**Finding the pressure that gives Ga2In2Te3Se (Pmm2) the wanted lattice parameter c**

The question is at which pressure the lattice parameter c of Ga2In2Te3Se (Pmm2) reaches 8.2946 Å, within 0.0090 Å. We answer it with PBEsol calculations in VASP 6.6.1. Runs exist for 0, 1.5, 3 and 4.5 GPa. Those are the only settings we can pick from.

Our first setting is 0 GPa, and it gives 8.3590 Å. The value so far is too high. We know that pressure usually shortens the lattice parameters, so the next setting should lie on the side that corrects this. That points to 3 GPa, which gives 8.2326 Å. A straight line through the last two results hits the target at roughly 1.5 GPa. The nearest setting to that is 1.5 GPa, which gives 8.2909 Å. This is close enough to the target of 8.2946 Å, and we can stop.